Among 9 crystals of three elements, a crystal with a Fermi velocity of 4.989 ×10⁵ m/s, within 0.100 ×10⁵ m/s, is sought. Each candidate is calculated in turn with BLYP using Quantum ESPRESSO 7.5. The calculations used structures previously relaxed with r2SCAN.

The table below gives the known mean atomic mass of each candidate.

| candidate | structure | mean atomic mass (u) |
|---|---|---|
| TaNbB2 | P4/mmm | 73.87 |
| InNiAu2 | I-4m2 | 141.86 |
| PdTeSe | P3m1 | 104.33 |
| TiPtSi2 | Pmmm | 74.78 |
| InAgAu2 | I-4m2 | 154.16 |
| NaTaP2 | R-3m | 66.47 |
| AgPtBi2 | P-3m1 | 180.23 |
| TaNbC2 | P4/mmm | 74.47 |
| NaTaAs2 | R-3m | 88.45 |

Among crystals of three elements, those with a higher mean atomic mass have mostly had a higher Fermi velocity in earlier results, and the search uses this as a guide.

First, PdTeSe is calculated. Its Fermi velocity is 5.795 ×10⁵ m/s. This is above the target, so the next candidate has a lower mean atomic mass: NaTaAs2, with a mean atomic mass of 88.45 u. It gives 5.023 ×10⁵ m/s. At 5.023 ×10⁵ m/s, the result for NaTaAs2 meets the target. In total, two runs were made.